Task: find the biaxial strain in the (001) plane at which ZrTi3Si3Ge (Pm) has a density of 5.06 g/cm³ (tolerance 0.01 g/cm³). Calculations are run with r2SCAN in VASP 6.6.1. Only the settings 0, +1.2, +2.4 and +3.6 % are available for calculation.

The first run is made at 0 %. Result: 5.14 g/cm³. Result so far: too high. It is known that stretching a crystal usually lowers its density. Accordingly, +2.4 % was run next and gave 5.00 g/cm³.

The last two runs, joined by a straight line, put the target near +1.4 %. At +1.2 %, the nearest available setting, 5.07 g/cm³ is obtained. This meets the target of 5.06 g/cm³ within the tolerance. No further runs were made.